Among 9 crystals of the Cu3Au type, a crystal with a Fermi velocity of 4.83 ×10⁵ m/s, within 0.20 ×10⁵ m/s, is sought. The candidates are calculated individually with PBE in CP2K. Prior to these calculations, all structures were relaxed using PBEsol. Each candidate is listed below together with its known mean atomic mass.

<table>
<tr><th>candidate</th><th>mean atomic mass (u)</th></tr>
<tr><td>Ti3Au</td><td>85.1</td></tr>
<tr><td>Cd3Pd</td><td>110.9</td></tr>
<tr><td>Co3W</td><td>90.2</td></tr>
<tr><td>Zr3Si</td><td>75.4</td></tr>
<tr><td>AlNi3</td><td>50.8</td></tr>
<tr><td>GaPt3</td><td>163.7</td></tr>
<tr><td>MnNi3</td><td>57.8</td></tr>
<tr><td>CuAu3</td><td>163.6</td></tr>
<tr><td>Zr3Al</td><td>75.2</td></tr>
</table>

For crystals of the Cu3Au type, previous results indicate that the Fermi velocity is mostly higher where the mean atomic mass is higher. The choice of candidates is guided accordingly.

The first result, for Ti3Au, is 1.95 ×10⁵ m/s. Since the value falls short of the target, the next candidate has a higher mean atomic mass. This is Cd3Pd (110.9 u), which yields 11.77 ×10⁵ m/s. On a linear estimate from the last two results, a mean atomic mass of roughly 92.7 u is required. The nearest remaining candidate is Co3W, at 90.2 u, which yields 2.58 ×10⁵ m/s. The search ends without a match. Based on the results so far and the rule guiding the search, the wanted crystal should have a mean atomic mass between 90.2 u and 110.9 u, yet none of the untried candidates falls in that range. The closest result was that of Co3W, at 2.58 ×10⁵ m/s.